This entry tracks the search for the strain along [001] under uniaxial stress that brings the density of ZrN (rock salt) to 7.116 g/cm³, within 0.007 g/cm³, using optB88-vdW calculations in CP2K. Runs exist for -0.75, 0, +0.75 and +1.5 % and for no other settings.

The first run, at 0 %, gives 7.131 g/cm³.

So far the result is too high. We know that stretching a crystal usually lowers its density, so the search moves to +0.75 %. That run gives 7.096 g/cm³. Between the neighbouring settings 0 % and +0.75 % the result passes the target of 7.116 g/cm³, but both miss it by more than the tolerance. So no setting fits. The closest one is 0 %, with 7.131 g/cm³, and a straight line between the two results crosses the target at about +0.32 %.